This section looks for the strain along [1-100] under uniaxial stress at which the uniaxial stress of HgCdSe2 (P3m1) comes to 0.610 GPa (to within 0.060 GPa). The calculations use PBE in VASP 6.6.1. A run may be requested at -1.5, -0.75, +0.75 and +1.5 %, but not at any other setting.

The search starts at -0.75 %. The result there is -0.277 GPa.
So far the result is too low. Given that more stretching needs more tensile stress, the setting on the side indicated is +0.75 %, and it yields 0.281 GPa.
The last two points, joined by a straight line, reach the target at about +1.63 %. The closest available setting, +1.5 %, gives 0.582 GPa.
Since this is close enough to 0.610 GPa, the search ends at this point.